Here I looked for the biaxial strain in the (0001) plane that gives Co2Ni2RuSi10 (R3m) a volume per atom of 12.604 Å³, allowing a deviation of 0.030 Å³. All runs used r2SCAN in the unnamed code. One thing to be aware of is that the setting cannot be varied freely. Runs are possible at -3.6, -2.4, -1.2 and 0 % and at no other values.

Starting at 0 %, the value is 13.109 Å³.
The current result is too high, and stretching a crystal usually gives it more volume. Putting those two together, the next setting to try was -1.2 %. It gave 12.904 Å³.
Drawing a straight line through the last two results puts the target at roughly -3.0 %. The closest setting I could use is -2.4 %, and it gives 12.706 Å³.
The value moved toward the target, though not far enough. Going further, to -3.6 %, gives 12.592 Å³.
This is close enough to the target of 12.604 Å³, and the search ends after four runs.
By interpolation between the runs, the setting for exactly 12.604 Å³ is about -3.47 %.

The table below collects all of these runs, in the sequence in which they were carried out.

| strain (%) | volume per atom (Å³) |
|---|---|
| 0 | 13.109 |
| -1.2 | 12.904 |
| -2.4 | 12.706 |
| -3.6 | 12.592 |